Tuning the lattice parameter c of Ba3Sr3Pb2O2 (P-4m2) by share of O replaced by S

For Ba3Sr3Pb2O2 (P-4m2), the lattice parameter c should reach 10.935 Å, give or take 0.020 Å. The setting varied is the share of O replaced by S, and each run uses SevenNet-0 in SevenNet. Runs are available only at the following settings: 0, 25, 50 and 75 %.

Starting at 50 %, the calculation gives 11.101 Å.

Since the result lies above the target and one run says nothing about the trend, a second run is made at 25 %. It yields 10.932 Å.

That falls within the tolerance, which completes the search in two runs.